Runs with PET-OMAD-S in UPET 0.3.1 were used to locate the strain along [0001] under uniaxial stress at which the density of Mg2ZnO3 (P-3m1) equals 4.70 g/cm³ to within 0.01 g/cm³. Only -1, 0, +1 and +2 % are available as settings for the runs.

At 0 %, the first calculation gives 4.73 g/cm³.

So far the value is too high. The next setting follows from the fact that stretching a crystal usually lowers its density, which points to +1 %. Its result is 4.70 g/cm³.

This is close enough to 4.70 g/cm³, and the search ends after two runs.